### Setting the band gap of AlGa2N3 (Cmc2_1) by strain along [010] under uniaxial stress

For AlGa2N3 (Cmc2_1), which strain along [010] under uniaxial stress gives a band gap of 3.85 eV within 0.01 eV? Calculations with HSE06@PBE in GPAW answer this. Before these calculations, the structures were relaxed with PBEsol. We can run at 0, +1.2, +2.4 and +3.6 % and at no other setting.

First run, at 0 %: 4.01 eV. The first run used a setting at the end of the range. Its result was too high. Only settings on one side remain. The next run uses +1.2 %. It gives 3.94 eV. By a straight line through the last two results, the target lies at about +2.7 %. Closest setting: +2.4 %. It gives 3.86 eV. That meets the target of 3.85 eV within the tolerance. No further runs are needed.